This record addresses the following question: which of 14 crystals of space group R-3m that contain selenium has a minimum direct gap of 0.829 eV, within 0.090 eV? The minimum direct gap is calculated for one candidate at a time with PBEsol in SIESTA.

For reference, the formation energies of the candidates, taken from earlier calculations, are as follows.

```
candidate	formation energy (eV/atom)
Mg4SnSe3S2	-1.20
RbLuSe2	-1.79
Mg2TeSe	-1.06
Pb4Te3Se	-0.45
Pb2SeS	-0.62
Pb4SeS3	-0.67
CdPbSe2	-0.55
LiInSe2	-0.87
Ca2TeSe	-1.90
MgZnSe2	-0.85
Sr2TeSe	-2.00
Pb7Se5S2	-0.62
Pb5Se3S2	-0.62
MgPbSe2	-0.91
```

The search draws on a tendency seen in earlier results for crystals of space group R-3m that contain selenium, where those with a higher formation energy mostly have a smaller minimum direct gap. Calculated first, Pb7Se5S2 has a minimum direct gap of 0.338 eV. This result is too low. A crystal with a lower formation energy is therefore next. This is MgPbSe2, with a formation energy of -0.91 eV/atom. It gives 0.947 eV. On a straight line through the last two points, the target corresponds to a formation energy of approximately -0.85 eV/atom. The nearest remaining crystal, MgZnSe2 (-0.85 eV/atom), gives 0.800 eV. The search is complete: MgZnSe2 reaches 0.800 eV, within the tolerance.